Screening films that contain thallium for a chosen work function

We are looking for a work function of 4.788 eV, within 0.070 eV, among 11 films that contain thallium. The work function is calculated for one crystal at a time, with PBEsol in VASP.

Earlier calculations give the mean nearest-neighbour distance for each candidate, as listed here.

```
candidate          crystal structure                     film  mean nearest-neighbour distance (Å)
TlMo3Se3(0001)                P6_3/m                    8.9 Å                                2.655
TlAuSe2(100)                   I-4m2                    3.7 Å                                2.549
TlCu2Se2(101)                 I4/mmm                    3.7 Å                                2.464
NaMgTl2(001)                       –   8 Å, Mg at the surface                                3.158
Be5Al3Tl2B5(110)                   –   9 Å, Tl at the surface                                2.123
YMgTl(10-10)                       –  13 Å, Tl at the surface                                2.979
Cr4AlTl(110)                       –   8 Å, Tl at the surface                                2.332
Tl2NiSnTe4(100)                I-42m                    8.4 Å                                2.742
Mg3Al4Tl2Cu3(001)                  –  11 Å, Tl at the surface                                2.598
NaTl(001)                      Fd-3m                    7.5 Å                                3.264
TlNi2SO(101)                       –    7 Å, O at the surface                                2.125
```

To choose the next candidate, we use a trend from earlier results for films that contain thallium: where the mean nearest-neighbour distance is larger, the work function is mostly smaller.

We start with TlCu2Se2(101), which gives 5.199 eV. Since the result exceeds the target, the next candidate has a larger mean nearest-neighbour distance. This is Tl2NiSnTe4(100) (2.742 Å), which gives 4.743 eV. The result is close enough, so the search can stop here with this crystal.